TaNb2Se6 (C2/m): setting the in-plane stress through the choice of biaxial strain in the (001) plane

The aim was an in-plane stress of 4.174 GPa for TaNb2Se6 (C2/m), to within 0.500 GPa, by adjusting the biaxial strain in the (001) plane. The calculations used PBE+D3(BJ) in VASP. Runs are possible at -3, -1.5, +1.5 and +3 % and at no other settings.

At +1.5 %, the calculation gives 2.327 GPa. At this point the result is too low. It is known that more stretching needs more tensile stress, so the search moves to +3 %. This gives 4.359 GPa. The result is within the tolerance, which ends the search after two runs. For reference, interpolation between the calculated points puts the exact value of 4.174 GPa at roughly +2.86 %.